Share of S replaced by Cl required for a target lattice parameter a in Mo3SeS5 (Cm)

This section determines the share of S replaced by Cl for which Mo3SeS5 (Cm) has a lattice parameter a of 12.2752 Å, with a tolerance of 0.0100 Å. The calculations were done with VASP 6.6.1 at the PBE+D3(BJ) level. Runs are limited to 0, 6.67, 10 and 20 %.

The first run, at 20 %, gives 12.4593 Å. Run 1 was made at an extreme setting. Its result exceeds the target, which leaves the settings on one side as the only candidates. 10 % follows and yields 12.3130 Å.

A straight line through the last two runs reaches the target at about 7.4 %. The nearest available setting is 6.67 %, which gives 12.2790 Å. This meets the target of 12.2752 Å within the tolerance, and the search stops here.